I searched 13 crystals that contain tellurium for a minimum direct gap of 2.02 eV, allowing 0.08 eV. The calculations were made with G0W0@PBE in VASP 6.6.1, one candidate after another. Before these calculations, the structures were relaxed with PBEsol. The known values of mean atomic mass for the candidates are these:

```
candidate,structure,mean atomic mass (u)
TeO3,R-3c,43.90
MgHgTeSe,R3m,107.87
ZrHfTeO3,Pmm2,74.22
TiOsTe,half-Heusler,121.90
Zn4TeS3,P3m1,60.66
BeTeO4,I-4,33.43
MgZnTe2,R3m,86.22
Zn4TeSe3,P3m1,78.25
Pb2TeSe,R-3m,155.24
ZnTe,zinc blende,96.49
HgTe,P3_221,164.09
Zn2TeSe,P-4m2,84.33
TiRuTe,half-Heusler,92.18
```

To choose the next candidate, I relied on earlier results for crystals that contain tellurium: those with a higher mean atomic mass mostly show a smaller minimum direct gap.

The first calculation, for TiRuTe, gave 1.38 eV. To bring the value up, the next crystal needed a lower mean atomic mass. I took Zn4TeSe3, with 78.25 u, and the result was 1.41 eV. Since this falls short of the target, I turned to a crystal with a lower mean atomic mass, namely ZrHfTeO3 (74.22 u), and obtained 1.98 eV. This is the crystal sought. The search took three runs in total.